Among 10 crystals that contain hafnium, one with a maximum zone-centre phonon frequency without LO shift of 799.8 cm⁻¹ within 10.0 cm⁻¹ is sought. Each candidate is calculated separately using r2SCAN in the unnamed plane-wave code.

The mean atomic mass of each candidate is already known and is listed below.

\begin{tabular}{lrr}
\hline
candidate & structure & mean atomic mass (u) \\
\hline
Zr2HfSnO8 & I-42m & 50.64 \\
HfSi3O8 & C222 & 32.56 \\
BaCaHfTiO6 & F-43m & 49.98 \\
HfTi2C2N & P-3m1 & 52.04 \\
Hf2TiO6 & C222 & 55.65 \\
HfTiB2 & P4/mmm & 61.99 \\
HfPbO3 & R3m & 86.74 \\
Ba2HfPbO6 & P4/mmm & 75.63 \\
HfV3N4 & P4/mmm & 48.42 \\
Zr2HfTiO8 & Immm & 44.73 \\
\hline
\end{tabular}

The choice was guided by earlier results for crystals that contain hafnium, in which a higher mean atomic mass mostly comes with a lower maximum zone-centre phonon frequency without LO shift.

For the first candidate, HfTi2C2N, the result is 674.4 cm⁻¹.

The result is too low, so a crystal with a lower mean atomic mass is chosen next: HfSi3O8, with 32.56 u. It gives 951.9 cm⁻¹.

A straight line through the last two results puts the target at a mean atomic mass of about 43.24 u. Of the crystals left, Zr2HfTiO8 comes nearest, at 44.73 u, and gives 797.0 cm⁻¹.

Since the result agrees with 799.8 cm⁻¹, this crystal is the one that was looked for.